At which strain along [010] under uniaxial stress does the band gap of WMoO6 (P2_1/m) come to 1.09 eV, within 0.02 eV? To answer this, rev-vdW-DF2 calculations are run in VASP at several settings. No run can be made at settings other than -2.4, -1.6, -0.8 and 0 %.

The first run, at -0.8 %, gives 1.18 eV. The value is too high. Since one run alone does not tell which direction lowers it, a second run follows at 0 %, giving 1.09 eV. With this result inside the tolerance, the workflow stops, having used two runs in total.